For Si (diamond), we look for the share of Si replaced by Sn at which the lattice parameter a equals 6.6057 Å within a tolerance of 0.0600 Å. The answer is found by running r2SCAN calculations in the unnamed plane-wave code at several settings. Calculations in this data set can be run only at 0, 37.5, 62.5, 75 and 100 %, and no intermediate settings are available.

The initial run is made at 0 % and gives 5.4442 Å. The search began at one end of the settings, where the result turned out too low. Only one direction was left open after that, and the following run, at 37.5 %, gave 5.8681 Å. That step moved toward the target without reaching it. Going further in the same direction, the run at 75 % gives 6.2889 Å. Since the last change helped but did not go far enough, the next calculation is placed at 100 %, beyond the previous setting. It gives 6.5665 Å. As this lies within the tolerance of the target, the search ended at this point.

Each run mentioned in this section appears in the table below, arranged in the order of execution.

<table>
<tr><th>share replaced (%)</th><th>a (Å)</th></tr>
<tr><td>0</td><td>5.4442</td></tr>
<tr><td>37.5</td><td>5.8681</td></tr>
<tr><td>75</td><td>6.2889</td></tr>
<tr><td>100</td><td>6.5665</td></tr>
</table>